The task is to find the biaxial strain in the (010) plane that brings the in-plane stress of NbWMoS6 (Cm) to -5.24 GPa within 0.40 GPa. To this end, calculations were performed with PBE+D3(BJ) in VASP. The runs are restricted to -3, -1.5, +1.5 and +3 %, and no other settings are available.

The initial run was made at +3 % and produced 3.80 GPa. The value obtained so far is too high. Since more stretching needs more tensile stress, the next run was made at +1.5 %, which gives 2.05 GPa. A straight line through the last two runs reaches the target at about -4.7 %. The nearest available setting is -3 %, which gave -5.18 GPa. This lies within the tolerance of the target, and the search is concluded after three runs.